The task is to find the pressure at which Na2Pb2I3Cl3 (P-4m2) has a volume per atom of 37.3 Å³, within 0.2 Å³. The calculations use PET-OMat-S+D3(BJ) in UPET. Results can be obtained at 0, 0.5, 1 and 2 GPa only.

At 0 GPa, the first calculation gives 42.4 Å³. So far the value is too high. It is known that pressure lowers the volume per atom. This points to 1 GPa as the next setting. The result is 38.9 Å³. The step helped but did not reach the target. A further step to 2 GPa gives 37.4 Å³. The run at 2 GPa gives 37.4 Å³, which meets the target. The search took three runs.